Target: a volume per atom of 26.4 Å³, within 0.4 Å³. Candidates: 12 crystals that contain phosphorus. Method: PET-OMAD-S in UPET, one candidate per run. The table lists the mean atomic mass of each candidate, which is already known.

| candidate | structure | mean atomic mass (u) |
|---|---|---|
| Mg2GeSnP4 | I-4 | 45.48 |
| AlGa3P2N2 | I4/mmm | 40.76 |
| Ga4SbP3 | Amm2 | 61.70 |
| Ga2InP3 | P3m1 | 57.86 |
| NaLi5P2 | P3m1 | 14.95 |
| AlGaIn2P4 | Amm2 | 56.28 |
| Nb8As5P3 | P1 | 75.67 |
| Al5B2P7 | R3m | 26.67 |
| B3AsPN | P3m1 | 25.39 |
| Ga2SbAs2P | Cm | 73.67 |
| Ga5Bi3P2 | Imm2 | 103.75 |
| Al5As2PN2 | R3m | 34.37 |

For crystals that contain phosphorus, mean atomic mass and volume per atom mostly rise together in earlier results. A higher mean atomic mass therefore suggests a larger volume per atom.

A first calculation, for AlGa3P2N2, gives 13.0 Å³. Below the target, the search moves to a higher mean atomic mass and takes Nb8As5P3 (75.67 u). This gives 16.6 Å³. Since this is too low, a crystal with a higher mean atomic mass is taken next: Ga5Bi3P2, with a mean atomic mass of 103.75 u, which gives 26.3 Å³. This is the crystal sought. In total, three runs were made.